# Locating the target net spin moment per atom in a screen of films that contain manganese

Using PBEsol in SIESTA, we calculate the net spin moment per atom of 10 films that contain manganese one by one until one reaches 2.053 μB within 0.070 μB.

The table lists the density of states near the Fermi level of each candidate as obtained in earlier calculations.

| candidate | crystal structure | film | DOS within 0.2 eV of the Fermi level (states/eV per atom) |
|---|---|---|---|
| MnAlGe(001) | – | 12 Å, Al at the surface | 0.520 |
| MnCo2WP2(100) | Pmn2_1 | 7.1 Å | 0.903 |
| MnCoP(010) | Pnma | 6.8 Å | 0.653 |
| MnFe5(100) | P2/m | 4.8 Å | 0.986 |
| MnFe2Co(110) | P4mm | 7.9 Å | 1.214 |
| Li3Mn2Ag5(110) | – | 11 Å, Mn at the surface | 0.491 |
| Mn2FeNi(110) | P4mm | 3.5 Å | 0.876 |
| Ba2TiMnSe6(10-10) | – | 12 Å, Se at the surface | 0.312 |
| MnPd(110) | CsCl type | 8.7 Å | 0.552 |
| Mn2Fe3Co5(010) | – | 10 Å, Mn at the surface | 0.968 |

For films that contain manganese, earlier results link a higher density of states near the Fermi level mostly to a larger net spin moment per atom. The next candidate is chosen accordingly.

The first calculation, for MnCoP(010), gives 0.981 μB.

The value falls short, so we choose a higher density of states near the Fermi level. MnFe5(100), with 0.986 states/eV per atom, gives 1.880 μB.

Below target. The next candidate, MnFe2Co(110), has a higher density of states near the Fermi level of 1.214 states/eV per atom and gives 2.093 μB.

That matches the target of 2.053 μB, so this crystal is the one sought. The search ends after three runs.